**Finding the biaxial strain in the (001) plane that gives Ta3NbO10 (Pmm2) a set density**

We want the biaxial strain in the (001) plane at which the density of Ta3NbO10 (Pmm2) reaches 7.307 g/cm³, within 0.008 g/cm³. PBE calculations in VASP 6.6.1 answer this. We restrict the search to the settings we can compute, which are 0, +0.5, +1 and +1.5 %.

At 0 % the calculation gives 7.404 g/cm³. Physics points the way here: stretching a crystal usually lowers its density. With the value too high, we pick +0.5 %. The result is 7.354 g/cm³. Fit a straight line to the last two points. It predicts the target at about +0.97 %. At +1 %, the nearest setting, we obtain 7.302 g/cm³. That is close enough to 7.307 g/cm³, and we stop here after three runs.